Tuning the in-plane stress of SiSn (Cm) by biaxial strain in the (001) plane

The question is at which biaxial strain in the (001) plane the in-plane stress of SiSn (Cm) reaches 0.7 GPa, within 0.1 GPa. We answer it with PET-OMAD-S calculations in UPET. For this question, the choice is limited to -1.5, -0.75, +0.75 and +1.5 %, since those are the only settings at which runs are possible.

Starting at -0.75 %, we obtain -0.7 GPa.

The current value is too low, and more stretching needs more tensile stress. This points to +0.75 % as the next setting. The run gives 0.7 GPa.

This falls inside the tolerance, so no further runs are needed. In total the search took two runs.